This part records a search among 12 crystals of space group P2_1 for a Debye temperature of 308.0 K, within 20.0 K. Each candidate was calculated on its own with PET-OMat-S in UPET 0.3.1.

From earlier calculations I already have the volume per atom of every candidate. They are listed here:

| candidate | volume per atom (Å³) |
|---|---|
| TiMnSi2 | 13.37 |
| RbBiP2Se6 | 30.68 |
| Pd2Sb2PBr | 21.69 |
| CoRuSi2 | 12.13 |
| Pd2Sb2PI | 22.80 |
| CoPdGe2 | 14.33 |
| Mg2SiGeN4 | 11.44 |
| Pd2Sb2PCl | 21.06 |
| ZnTl2Br4 | 36.61 |
| CsBiP2Se6 | 32.17 |
| NiMoSi2 | 13.16 |
| FePdSiGe | 13.45 |

In my earlier results for crystals of space group P2_1, those with a larger volume per atom mostly have a lower Debye temperature. I used this to guide the choice, but only within crystals of space group P2_1. I calculated FePdSiGe first. The result was 363.9 K. The result was above the target, so the next run was Pd2Sb2PCl, with its larger volume per atom of 21.06 Å³. It gave 206.5 K. A straight line through the last two results puts the target at a volume per atom of about 16.15 Å³. Of the candidates left, CoPdGe2 comes nearest with 14.33 Å³, and it gave 259.6 K. The search ended with no crystal found. From the rule I followed and the values collected so far, I expected the volume per atom of the wanted crystal to fall between 13.45 Å³ and 14.33 Å³. No candidate left untried has a volume per atom in that interval. Of the crystals I did compute, CoPdGe2 came closest, with 259.6 K.